I looked among 11 crystals that contain nitrogen for a maximum zone-centre phonon frequency without LO shift of 760 cm⁻¹, within 20 cm⁻¹. The maximum zone-centre phonon frequency without LO shift was calculated for one candidate after another, with CHGNet 0.3.0+D3(BJ) in the chgnet package. Values of the volume per atom from earlier calculations are available for all candidates. They are listed here.

| candidate | structure | volume per atom (Å³) |
|---|---|---|
| H4CN2O | P-42_1m | 8.852 |
| Sc2AlN3 | Immm | 10.160 |
| Sc2AlN3 | P-3m1 | 10.149 |
| InAlN2 | P3m1 | 12.994 |
| Al2GaN3 | P3m1 | 10.783 |
| SrMg2N2 | P-3m1 | 14.055 |
| In6As5N | P31m | 25.651 |
| Ga3As2N | I-4m2 | 18.366 |
| Sr2NCl | R-3m | 22.550 |
| YAl2N3 | P3m1 | 12.837 |
| Mg2PbN2 | P-3m1 | 14.064 |

For crystals that contain nitrogen, earlier results indicate that a larger volume per atom mostly goes with a smaller value of maximum zone-centre phonon frequency without LO shift, and I chose the candidates with this in mind.

1. For the first candidate, Ga3As2N, the maximum zone-centre phonon frequency without LO shift is 260 cm⁻¹.
2. That is too low, so I turned next to a crystal with a smaller volume per atom: Mg2PbN2, whose volume per atom is 14.064 Å³. It gives 444 cm⁻¹.
3. The result lies below the target, so the next candidate was YAl2N3, with a smaller volume per atom of 12.837 Å³. Its result is 760 cm⁻¹.

This crystal is the one I was looking for.